### Search over pressure for a target lattice parameter c in TiNbW2C4 (Pmm2)

Calculations with PBEsol in GPAW were run to find the pressure that brought the lattice parameter c of TiNbW2C4 (Pmm2) to 5.099 Å within 0.004 Å. No runs could be made outside the settings 0, 5, 10 and 15 GPa.

A first calculation at 0 GPa returned 5.128 Å.

It was known that pressure usually shortens the lattice parameters. As the current value was too high, the search moved to 10 GPa, which gave 5.069 Å.

A linear estimate from the last two results put the target at about 4.9 GPa. The run was made at 5 GPa, the closest setting, and gave 5.097 Å.

The tolerance was met, and the search ended here.

The runs described above are listed below in the order in which they were carried out.

```
pressure (GPa)	c (Å)
0	5.128
10	5.069
5	5.097
```